The aim was a uniaxial stress of 2.091 GPa for Ni2AgSn (Heusler), to within 0.500 GPa, by adjusting the strain along [111] under uniaxial stress. The calculations used PET-MAD-S 1.6 in UPET 0.3.1. It should be said that the calculations are restricted to -3, -1.5, +1.5 and +3 %.

At -3 %, the calculation gives -6.577 GPa. At this point the result is too low. It is known that more stretching needs more tensile stress, so the search moves to -1.5 %. This gives -2.914 GPa. A straight line through the last two runs reaches the target at about +0.5 %. The nearest available setting is +1.5 %, which gave 2.131 GPa. This lies within the tolerance, so the search ends here.